Which of 10 crystals that contain arsenic has a Young's modulus of 80.1 GPa, within 2.0 GPa? To answer this, the Young's modulus is computed with SevenNet-0, using SevenNet, for one candidate at a time.

Values of the formation energy for the candidates are known from earlier calculations and are collected below.

```
candidate         structure  formation energy (eV/atom)
Ga7As2P3N2               Cm                       −0.24
Mg2Ge2As3P               C2                       −0.30
In5As3P2                R3m                       −0.22
MnNiAs         half-Heusler                       −0.22
Al4As3P                Amm2                       −0.53
Ta3Nb3As2P4            Imm2                       −0.79
Zn4Sn4Sb2AsP5            P1                       −0.16
AlGa2As3             C222_1                       −0.40
LaMnCuIr2As12           P-1                       −0.43
MnCr2As3              P-3m1                       −0.26
```

For crystals that contain arsenic, earlier results show a general trend: where the formation energy is higher, the Young's modulus is mostly lower. This trend guides the choice. The search begins with In5As3P2, and the calculation gives 53.1 GPa. The result lies below the target, so the search turns to AlGa2As3, whose formation energy of −0.40 eV/atom is lower. Its calculated value is 74.5 GPa. A straight line through the last two results places the target at a formation energy of about −0.45 eV/atom. Of the remaining candidates, LaMnCuIr2As12 comes nearest, with −0.43 eV/atom, and it gives 80.0 GPa. Since this result is within the tolerance of the target value, the search among the candidates is complete.